### On the choice of biaxial strain in the (001) plane that gives AlAs (zinc blende) a desired minimum direct gap

This section follows a search for the biaxial strain in the (001) plane that gives AlAs (zinc blende) a minimum direct gap of 3.061 eV, within 0.005 eV, the minimum direct gap being calculated with G0W0@PBE in VASP. Before these calculations were made, the structures had been relaxed with a different method, PBEsol. At our disposal are runs at the settings -2.25, -1.5, -0.75 and 0 % and at no others, and it is within this set that the answer has to be found.

The search opens with a run at -2.25 %, which gives 3.094 eV.

The search began at an end of the available settings, where the result proved too high. With every remaining option on the opposite side, the natural next step was -1.5 %, and it produced 3.063 eV. This meets the target 3.061 eV within the tolerance, which concludes the search after two runs.